### Identifying a crystal with the target bulk modulus among crystals of four elements

Candidates from 13 crystals of four elements are calculated one by one with PBEsol in the unnamed code until one has a bulk modulus of 166 GPa within 7 GPa. Earlier calculations give the following values of volume per atom for the candidates.

```
candidate	structure	volume per atom (Å³)
SiGe2SnO8	P-1	9.652
ScInSi2O7	C2	11.754
HfVSiC	P4/mmm	13.802
HfV3CN3	P4mm	9.465
Ba2TiMoO6	Fm-3m	12.702
Y6AlGaN8	C2/m	12.933
Zr2Ti2SiGe	P4mm	17.657
LiGa3As2Se2	P-4m2	22.786
SrMnSeO6	P312	12.437
K2Na4MnCl8	I4/mmm	26.272
Sr3Ti2RuO9	P-3m1	11.805
CaMgSi2Ge2	R3m	20.968
Cd5TeSeS3	R3m	27.101
```

For crystals of four elements, earlier results indicate that the bulk modulus is mostly lower where the volume per atom is larger. This guides the choice. SiGe2SnO8 comes first and gives 232 GPa. Being too high, the result calls for a larger volume per atom. HfVSiC, with 13.802 Å³, gives 163 GPa. This crystal matches the target of 166 GPa within tolerance and is the one sought, found after two runs.